Goal: a mean nearest-neighbour distance of 2.4535 Å (within 0.0010 Å) for CdZnS2 (P-4m2), reached by changing the biaxial strain in the (110) plane. Calculations were done with PET-OMat-S in UPET. Runs were only possible at -1.6, -0.8, 0, +0.8 and +1.6 %.

A first run was made at 0 % and gave 2.4443 Å. Because stretching a crystal usually moves its atoms apart and the last result was too low, the next setting followed directly: +0.8 %. Its run gave 2.4490 Å. Drawing a straight line through the last two results put the target near +1.57 %. The closest setting we could use was +1.6 %. It gave 2.4538 Å. The value was within the tolerance, so we stopped after three runs.